### Looking among films that contain scandium for a given minimum direct gap

To find a crystal with a minimum direct gap of 2.81 eV, within 0.10 eV, among 10 films that contain scandium, we calculate the minimum direct gap of the candidates one by one, with PBEsol in VASP. The table below gives the mean nearest-neighbour distance of the candidates, as found in earlier calculations.

| candidate | crystal structure | film | mean nearest-neighbour distance (Å) |
|---|---|---|---|
| ScGaN2(11-20) | R-3m | 7.8 Å | 2.0642 |
| LiScO2(001) | P4_12_12 | 8.2 Å | 1.9182 |
| ScTlSe2(11-20) | R-3m | 3.9 Å | 2.6976 |
| ScCuS2(11-20) | P3m1 | 9.3 Å | 2.2961 |
| ScNbO4(001) | P2/c | 5.1 Å | 1.8893 |
| Y2ScAlN4(11-20) | R3m | 4.9 Å | 2.1013 |
| YScInN3(100) | C2/m | 9.8 Å | 2.1495 |
| Sc2Si2O7(110) | C2/m | 15.2 Å | 1.7123 |
| YSc3InN5(010) | Imm2 | 4.6 Å | 2.1759 |
| Sc2O3(11-20) | R-3 | 8.1 Å | 2.0128 |

In earlier results for films that contain scandium, the mean nearest-neighbour distance and the minimum direct gap mostly move in opposite directions: a larger mean nearest-neighbour distance tends to come with a smaller minimum direct gap. This informs which candidate we take.

Our first choice is Y2ScAlN4(11-20). The result is 0.34 eV. Too low. The next candidate, ScNbO4(001), has a smaller mean nearest-neighbour distance of 1.8893 Å and gives 2.83 eV. That settles it: ScNbO4(001), at 2.83 eV, meets the target after two runs.